## Density among crystals that contain nitrogen

Goal: a density of 8.141 g/cm³, within 0.300 g/cm³. Candidates: 10 crystals that contain nitrogen. Method: WC in Quantum ESPRESSO 7.5, one candidate per run.

The candidates and their known mean atomic mass are listed here.

| candidate | structure | mean atomic mass (u) |
|---|---|---|
| YN | rock salt | 51.5 |
| ScGaN2 | P4/mmm | 35.7 |
| WN | WC type | 98.9 |
| Y3ZrN4 | Cmmm | 51.7 |
| Al2PN | Pmc2_1 | 24.7 |
| ScBN2 | P3m1 | 20.9 |
| ScAlN2 | P4/mmm | 25.0 |
| ScInN2 | P4/mmm | 46.9 |
| TaVN | P4/nmm | 82.0 |
| Nb4CN3 | P4/mmm | 53.2 |

Among crystals that contain nitrogen, earlier results link mean atomic mass and density. A higher mean atomic mass mostly means a higher density. We pick candidates on that basis. The calculation for ScBN2 comes first. It gives a density of 3.474 g/cm³. That is too low. So a crystal with a higher mean atomic mass is next: YN, with 51.5 u. It gives 5.946 g/cm³. A straight line through the last two results puts the target at a mean atomic mass of about 78.7 u. Of those left, TaVN comes nearest, with 82.0 u. It gives 11.924 g/cm³. Above the target. The next candidate, Nb4CN3, has a lower mean atomic mass of 53.2 u. It gives 8.256 g/cm³. This crystal fits. The search stops here.